## Finding the biaxial strain in the (001) plane that gives HfSi5N8 (I-4) the wanted volume per atom

At what biaxial strain in the (001) plane does HfSi5N8 (I-4) reach a volume per atom of 10.58 Å³, within 0.01 Å³? To find out, I run calculations with HSE06 in VASP. For reference, the settings that can be run are 0, +1, +2 and +3 %. Values in between cannot be computed directly.

At 0 % the result is 10.38 Å³. So far the result is too low. It is known that stretching a crystal usually gives it more volume. That points to +1 % as the next setting, and it gives 10.45 Å³. The straight line through the two latest points crosses the target at roughly +2.9 %. At +3 %, the nearest setting, the value is 10.57 Å³. That is close enough to the target of 10.58 Å³, and the search stops after three runs.